**Searching among films with (110) faces that contain oxygen for a crystal with a target minimum direct gap**

The minimum direct gap is to be calculated with r2SCAN in VASP, one crystal at a time, until one of 10 films with (110) faces that contain oxygen is found with a value of 2.1 eV, within 0.1 eV.

The mean nearest-neighbour distance of each candidate is known from earlier calculations and is listed in the table below.

| candidate | crystal structure | film | mean nearest-neighbour distance (Å) |
|---|---|---|---|
| Li2SiO3(110) | Cmc2_1 | 4.6 Å | 1.6688 |
| Nb2O5(110) | C2/m | 3.7 Å | 1.8369 |
| Si2N2O(110) | Cmc2_1 | 9.4 Å | 1.6466 |
| LaSO(110) | Cmce | 10.7 Å | 2.2167 |
| NaNO2(110) | Imm2 | 6.1 Å | 1.5389 |
| ScAsO4(110) | I4_1/amd | 7.1 Å | 1.7705 |
| PaYO4(110) | I4_1/amd | 3.8 Å | 2.1511 |
| K2O(110) | antifluorite | 4.5 Å | 2.5705 |
| HfO2(110) | I4_1/amd | 5.6 Å | 1.9474 |
| TaAlO4(110) | I4_1md | 6.9 Å | 1.8692 |

Among films with (110) faces that contain oxygen, a larger mean nearest-neighbour distance has mostly gone together with a smaller minimum direct gap in earlier results. The search uses this as a guide.

Candidate 1 is TaAlO4(110), giving 3.9 eV. Because the last result exceeds the target, LaSO(110) is taken next for its larger mean nearest-neighbour distance of 2.2167 Å. Its result is 2.3 eV. Since the value is too high, the next crystal should have a larger mean nearest-neighbour distance. The choice is K2O(110), at 2.5705 Å, and it yields 1.2 eV. The search ends here without a match. From the results so far and the rule that guided the search, the wanted crystal should have a mean nearest-neighbour distance between 2.2167 Å and 2.5705 Å, but none of the untried candidates falls in that range. The closest result was that of LaSO(110), with 2.3 eV.